For 10 crystals of space group P31m, the volume per atom is calculated with WC in SIESTA, candidate by candidate, until one reaches 15.71 Å³ within 0.70 Å³. For all candidates, the mean atomic mass is known beforehand:

| candidate | mean atomic mass (u) |
|---|---|
| Al5GaN6 | 24 |
| ZnCd5Te6 | 116 |
| Al2Ga3InN6 | 38 |
| AlIn5N6 | 57 |
| In6SbAs2P3 | 88 |
| LiAl3Ag2Te6 | 89 |
| MgZn2Si3N6 | 27 |
| Zn6Te3Se2S | 80 |
| AlGa3In2N6 | 46 |
| ScIn5N6 | 59 |

In crystals of space group P31m, the volume per atom is mostly larger when the mean atomic mass is higher, as earlier results show. The search uses this trend to pick candidates.

The first candidate is AlIn5N6, with a volume per atom of 14.78 Å³.

The result is too low, so the next candidate has a higher mean atomic mass: ScIn5N6, with 59 u. It gives 15.57 Å³.

With this value inside the tolerance, the crystal is the one sought, and the workflow finishes after two runs.